At which strain along [100] under uniaxial stress does the uniaxial stress of HfTi2VO8 (Cmmm) reach 6.26 GPa, within 0.60 GPa? I answer this question with PBEsol calculations in VASP. I can only run the calculation at the following settings: -1.6, -0.8, +0.8 and +1.6 %.

A run at +0.8 % comes first, and it yields 3.11 GPa. My result is too low at this point. Since more stretching needs more tensile stress, the next setting should be +1.6 %. It gives 6.05 GPa. That meets the tolerance, and the search is complete.